# Finding the strain along [001] under uniaxial stress that gives BaZr2PbO6 (P4/mmm) a set uniaxial stress

PET-OMAD-S calculations in UPET 0.3.1 are used to find the strain along [001] under uniaxial stress at which BaZr2PbO6 (P4/mmm) has a uniaxial stress of 4.088 GPa, to within 0.400 GPa. Calculations can be done at -1.6, -0.8, +0.8 and +1.6 % only.

At −1.6 % the calculation gives −4.768 GPa. The last result is too low, and more stretching needs more tensile stress. The next run therefore uses −0.8 % and gives −2.292 GPa. The last two points put the target near +1.26 % on a straight line. Run at +1.6 %, the nearest available, gives 4.046 GPa. This is within the tolerance, so the search ends.

All runs described above are listed below in the order in which they were made.

| strain (%) | uniaxial stress (GPa) |
|---|---|
| −1.6 | −4.768 |
| −0.8 | −2.292 |
| 1.6 | 4.046 |